Among 13 crystals with the rock-salt structure, one with a lattice parameter a of 6.0069 Å to within 0.0900 Å is sought. Candidates are calculated one after another, using rev-vdW-DF2 in Quantum ESPRESSO 7.5.

Known values of the mean atomic mass are available for all candidates and are given in the following table.

| candidate | mean atomic mass (u) |
|---|---|
| HS | 17 |
| GeSe | 76 |
| TaN | 97 |
| HBr | 40 |
| SnTe | 123 |
| MgO | 20 |
| NaI | 75 |
| NaBr | 51 |
| GeTe | 100 |
| VN | 32 |
| HfN | 96 |
| TlI | 166 |
| BiTe | 168 |

Earlier results show that for crystals with the rock-salt structure the lattice parameter a is mostly larger when the mean atomic mass is higher. The choice of candidates follows this trend.

1. Starting with HBr, the calculated lattice parameter a is 4.8549 Å.
2. With the value too low, the next choice is HfN, whose mean atomic mass of 96 u is higher. The calculation gives 4.5242 Å.
3. The value for HfN runs counter to the rule of thumb and moves away from the target. Factors other than the mean atomic mass evidently contribute, and further candidates are examined. Since the value falls short of the target, the search moves to a higher mean atomic mass and takes TlI (166 u). Its result is 6.9918 Å.
4. A straight line through the last two results places the target at a mean atomic mass of about 138 u. Of the remaining candidates, SnTe comes closest, at 123 u, and gives 6.3820 Å.
5. A linear estimate from the last two results puts the target near a mean atomic mass of 97 u. The nearest remaining candidate is TaN (97 u), which yields 4.4010 Å.
6. Joining the two latest results by a straight line gives a mean atomic mass of roughly 118 u for the target. Among those left, GeTe, with 100 u, lies nearest. Its result is 5.9847 Å.

This meets the target within the tolerance, and the crystal sought is thus identified.